The target is a lattice parameter b of 8.2711 Å for W2MoSi6 (C222), to within 0.0090 Å. The setting varied is share of Si replaced by Ge, and each run uses PET-MAD-S 1.6 in UPET 0.3.1. Runs exist for 0, 16.7, 50, 83.3 and 100 % only.

At 83.3 %, the starting point, the result is 8.2435 Å. This is too low. A single run does not show which way to go, so a second run is made at 16.7 %. It gives 7.9692 Å.

The direction was wrong. At 100 %, on the other side, the result is 8.2896 Å. The search ends without a match. The target of 8.2711 Å falls between the results for 83.3 % and 100 %, two neighbouring settings, and neither is within the tolerance. 100 % is closer, with 8.2896 Å, and a straight line between the results meets the target at about 93 %.

All runs are collected in the following table, in the order carried out.

| share replaced (%) | b (Å) |
|---|---|
| 83.3 | 8.2435 |
| 16.7 | 7.9692 |
| 100 | 8.2896 |